Using HSEsol in VASP, we went through 11 crystals that contain lithium one candidate at a time, looking for one with a band gap of 3.602 eV, within 0.200 eV. We used structures that had previously been relaxed with r2SCAN.

Below, the candidates are listed together with their known mean atomic mass.

```
candidate	structure	mean atomic mass (u)
K2LiSbCl6	Fm-3m	42
NaLiS2	P6_3/mmc	24
Li2LaYCu4P4	P-3m1	52
CsLi2Sb	Heusler	67
RbLi2Sb	Heusler	55
Li2TiO3	C2/c	18
Li2AgSb	Heusler	61
LiInPb2O6	P-31m	63
LiSbSe2	Pmmn	72
LiGeBO4	I-4	22
NaLiO2	P6_3/mmc	15
```

Earlier results for crystals that contain lithium show that those with a higher mean atomic mass mostly have a smaller band gap, and we use this to guide the choice among them. Calculating NaLiO2 first, we find a band gap of 4.307 eV. This is too high, so we turn to a crystal with a higher mean atomic mass: LiGeBO4, whose mean atomic mass is 22 u. It gives 6.709 eV. The result for LiGeBO4 moved away from the target, against the rule of thumb, so the mean atomic mass is not all that matters here. We continue the search. Since the value is too high, the next candidate should have a higher mean atomic mass. We chose Li2LaYCu4P4, with 52 u, and found 0.000 eV. A straight line through the last two results puts the target at a mean atomic mass of about 36 u. Of the candidates left, K2LiSbCl6 comes nearest, with 42 u, and it gives 3.674 eV. This is within the tolerance of the target value, so this crystal is the one we were looking for, found after four runs.